For C (diamond), the biaxial strain in the (001) plane is to be found at which the maximum zone-centre phonon frequency without LO shift equals 1286.42 cm⁻¹ within 4.00 cm⁻¹. Runs are made with PBEsol in ABINIT 10.8.3. No settings other than -2, -1, 0, +1 and +2 % are available for runs.

At 0 %, a value of 1304.36 cm⁻¹ is obtained. The value is above the target, and the direction of change is not yet known, so +2 % is tried next. It gives 1271.27 cm⁻¹. From a straight line through the two latest points, the target is expected at about +1.1 %. A run at +1 %, the nearest possible setting, gives 1287.82 cm⁻¹. Agreement with the target within the tolerance is reached, and the search is closed, three runs having been made.